The aim is to find which of 14 films that contain magnesium has a band gap of 0.70 eV to within 0.10 eV. Candidates are taken one at a time and calculated with PBEsol in VASP. The table below gives the mean nearest-neighbour distance for each candidate, taken from earlier calculations.

| candidate | crystal structure | film | mean nearest-neighbour distance (Å) |
|---|---|---|---|
| MgV2O6(010) | C2/m | 3.5 Å | 1.72 |
| Mg3Sc2Cd3(0001) | – | 10 Å, Mg at the surface | 2.99 |
| Mg4HgTe5(100) | I-4 | 15.3 Å | 2.73 |
| Mg4TeSeS2(11-20) | P3m1 | 8.4 Å | 2.46 |
| KMgAs(11-20) | P6_3mc | 6.7 Å | 2.74 |
| MgHgTeSe(11-20) | P3m1 | 6.7 Å | 2.61 |
| MgZn2O3(100) | Cmc2_1 | 9.7 Å | 1.93 |
| MgZr3(111) | Cu3Au type | 5.1 Å | 2.93 |
| MgZnHgTe3(100) | Imm2 | 8.9 Å | 2.68 |
| MgPbSeS(11-20) | P-6m2 | 7.9 Å | 2.64 |
| Mg2Bi(010) | Amm2 | 7.1 Å | 3.05 |
| MgCd2Te2Se(010) | Cm | 6.7 Å | 2.64 |
| MgZrInRu(110) | P4mm | 11.6 Å | 2.74 |
| MgO(001) | rock salt | 16.8 Å | 2.10 |

In films that contain magnesium, as earlier results show, the band gap mostly decreases as the mean nearest-neighbour distance becomes larger. This served as our guide in the search.

For MgCd2Te2Se(010), the first candidate, the calculated band gap is 1.83 eV.

To bring the value down, we take Mg2Bi(010), which has a larger mean nearest-neighbour distance (3.05 Å). This gives 0.00 eV.

The next candidate is chosen with a straight line through the last two results, which meets the target at a mean nearest-neighbour distance of about 2.89 Å. This is closest to MgZr3(111) (2.93 Å), which gives 0.00 eV.

The last result falls short, so we go to MgZnHgTe3(100), where the mean nearest-neighbour distance is smaller (2.68 Å). The calculation gives 1.31 eV.

Too high, so we move to a larger mean nearest-neighbour distance. The candidate KMgAs(11-20) has 2.74 Å and gives 0.75 eV.

This is the crystal we were looking for, so the search ends here.